The biaxial strain in the (11-20) plane at which HfTiN2 (P-6m2) reaches a target volume per atom

The aim was to find the biaxial strain in the (11-20) plane that brings the volume per atom of HfTiN2 (P-6m2) to 10.32 Å³, within 0.02 Å³. The calculations used MACE-MPA-0 in MACE. The accessible settings are restricted to -3, -2, -1 and 0 %.

The first run, at 0 %, gave 10.61 Å³.

So far the result is too high. It is known that stretching a crystal usually gives it more volume. The search therefore moves to -2 %. There the value is 10.32 Å³. This run, at -2 %, gave 10.32 Å³ and met the target. In total, the search took two runs.